### Search for a target shear modulus among crystals of space group R3m

Calculations with PET-OMat-S in UPET were used to find which of 11 crystals of space group R3m has a shear modulus of 178.09 GPa, within 6.00 GPa. We calculated one candidate at a time.

For each candidate, the mean nearest-neighbour distance has been calculated previously. The values are collected below.

| candidate | mean nearest-neighbour distance (Å) |
|---|---|
| Al2Ga2SbAs3 | 2.524 |
| Hf3VWC5 | 2.222 |
| MnFe2Co | 2.437 |
| Nb3VWC5 | 2.186 |
| Cd4HgSe4S | 2.655 |
| CuGeTeS | 2.621 |
| Ga4InAs5 | 2.505 |
| CoNi2Cu2 | 2.478 |
| Al2Ni2Cu3 | 2.489 |
| In5As3P2 | 2.624 |
| GeSe | 2.664 |

Earlier results for crystals of space group R3m show that those with a larger mean nearest-neighbour distance mostly have a lower shear modulus. This trend guides the choice of candidates.

GeSe was calculated first and gave a shear modulus of 21.45 GPa.

Since the value was below the target, we chose a crystal with a smaller mean nearest-neighbour distance. The choice was Hf3VWC5, at 2.222 Å, which gave 179.91 GPa.

It is therefore the crystal that was looked for. The search required two runs.